### Choosing the thickness of a film with (110) faces that gives MgTe (zinc blende) a target electron affinity

The electron affinity of MgTe (zinc blende) is to be brought to 3.34 eV, within 0.01 eV, by choosing the thickness of a film with (110) faces. Calculations use rSCAN in VASP 6.6.1. The structures were not relaxed with the method used here but with PBE. Only the settings 6.9, 11.5, 16.1 and 20.7 Å are available for calculation.

At 11.5 Å, the first run yields 3.29 eV.

The value is too low. The direction is not yet known, so a further run is made at 16.1 Å. It yields 3.23 eV.

The last step was in the wrong direction. Going the other way, the run at 6.9 Å gives 3.33 eV.

The deviation from 3.34 eV is within the tolerance. In total, the search took three runs.